In this part we want to find the thickness of a film with (11-20) faces at which the minimum direct gap of LiGaSe2 (R3m) reaches 1.3 eV, within 0.1 eV. To answer this we ran calculations with PBE in GPAW 26.7.0. The calculations could be done at 4.1, 8.1, 12.2 and 16.2 Å only.

At 4.1 Å, the result is 2.6 eV. The value from the first run, at the extreme setting, was too high. With only one direction left to go, we moved on to 12.2 Å. This run gave 0.9 eV.

The target lies between the results at 4.1 Å and 12.2 Å, so we tried 8.1 Å, which lies between them. It gives 1.3 eV. This is close enough to 1.3 eV, and we are done after three runs.